For WC (WC type), the aim is a lattice parameter c of 2.8429 Å, within 0.0010 Å. The question is what pressure gets there, and PET-OMat-S calculations in UPET answer it. The calculations can only be run at a fixed set of settings: 0, 2.5, 5 and 7.5 GPa.

To begin with, a calculation at 2.5 GPa yields 2.8460 Å. The result so far is too high, and physics points the way: pressure usually shortens the lattice parameters. Moving accordingly to 7.5 GPa gives 2.8363 Å. By a linear estimate from the last two runs, the target lies near 4.1 GPa. The run at 5 GPa, the nearest setting available, gives 2.8411 Å. Here the search comes up empty. Results for the neighbouring settings 2.5 GPa and 5 GPa enclose the target of 2.8429 Å, but both miss the tolerance. Closest is 5 GPa, at 2.8411 Å, and a straight line between the two results meets the target near 4.1 GPa.